### Finding a suitable ionisation energy among films that contain silicon

One by one, 13 films that contain silicon are calculated with LAK in VASP 6.6.1, with the goal of finding an ionisation energy of 7.54 eV within 0.10 eV. The structures used here had previously been relaxed with PBEsol. Earlier calculations give the band gap of each candidate, as listed in the following table.

```
candidate,crystal structure,film,band gap (eV)
Si3Sn(11-20),P3m1,"6.0 Å, H-capped",2.578
SiGe3(11-20),P3m1,"11.9 Å, H-capped",1.448
SiGe(110),zinc blende,"21.5 Å, H-capped",1.324
Si2GeN4(010),P2_1/m,7.4 Å,1.495
SiO2(0001),P3_121,9.1 Å,4.229
ZrSiC2(11-20),R3m,9.9 Å,1.017
SiSn(110),zinc blende,"10.6 Å, H-capped",1.616
SnSiO4(010),Cmmm,12.9 Å,2.207
Si3N4(0001),P6_3/m,5.8 Å,2.919
SiGe5(100),Imm2,"8.0 Å, H-capped",1.722
SiGeO4(001),P2_1/c,7.0 Å,3.786
Si2N2O(110),–,"9 Å, N at the surface",4.305
SiC(110),zinc blende,"20.0 Å, H-capped",2.362
```

Among films that contain silicon, a larger band gap has mostly gone together with a higher ionisation energy in earlier results, and the search makes use of this. A first calculation on SiC(110) yields 5.36 eV. That falls short of the target, which points to a larger band gap. The next candidate is SiGeO4(001) (3.786 eV), and it yields 7.60 eV. Since this result falls within the tolerance, this is the crystal that was sought, found after two runs.